Calculations with VASP at the PBE level were used to find the share of Si replaced by Ga for which the lattice parameter b of HfTiSi4 (Amm2) lies within 0.0030 Å of 3.6691 Å. Only a fixed set of settings could be run, namely 0, 5, 12.5 and 25 %.

At 0 %, the first calculation yielded 3.6121 Å. At the extreme setting used first, the result came out too low. This left settings on one side only, and the following run, at 12.5 %, gave 3.6443 Å. From a straight line through the previous two runs, I estimated about 22.1 %. The nearest setting available was 25 %, where the value came out as 3.6671 Å. Since this value lies within the tolerance, no further runs were needed, and the search took three runs in total.

For reference, every run mentioned in this article appears in the table below, in the sequence in which it was made.

<table>
<tr><th>share replaced (%)</th><th>b (Å)</th></tr>
<tr><td>0</td><td>3.6121</td></tr>
<tr><td>12.5</td><td>3.6443</td></tr>
<tr><td>25</td><td>3.6671</td></tr>
</table>